Screening crystals that contain tantalum for a wanted elastic constant C11

Goal: among 11 crystals that contain tantalum, find one with an elastic constant C11 of 558.5 GPa (tolerance 20.0 GPa). Each candidate is calculated separately in MACE 0.3.16 at the MACE-MPA-0 level. Earlier calculations give the volume per atom of each candidate:

```
candidate            volume per atom (Å³)
Ba2TaAlO6 (Fm-3m)                    13.0
TaGe (zinc blende)                   24.2
TaNb2VC4 (R3m)                       10.8
TiTaRuW (F-43m)                      15.9
Ta3NbRu4 (I4/mmm)                    16.2
Na2TaNbO6 (R-3)                      12.3
Ba2LuTaO6 (P4/mmm)                   15.2
TaW2Mo3C6 (P3m1)                     10.5
TaNb5C6 (P-6)                        12.4
Cs2LaTa2O8 (P4/mmm)                  18.0
TaCu (WC type)                       15.2
```

Among crystals that contain tantalum, a larger volume per atom mostly goes with a lower elastic constant C11, according to earlier results. The choice follows this. Run 1 is Cs2LaTa2O8. Result: 167.6 GPa. The result is below target. Next comes TaW2Mo3C6, whose volume per atom is smaller at 10.5 Å³, and it gives 627.4 GPa. On a linear estimate, the required volume per atom is about 11.6 Å³. The nearest remaining crystal, Na2TaNbO6 with 12.3 Å³, gives 252.2 GPa. A straight line through the last two results puts the target at a volume per atom of about 10.8 Å³. Nearest among those left is TaNb2VC4 (10.8 Å³), which gives 564.2 GPa. Match found. The search ends with this crystal.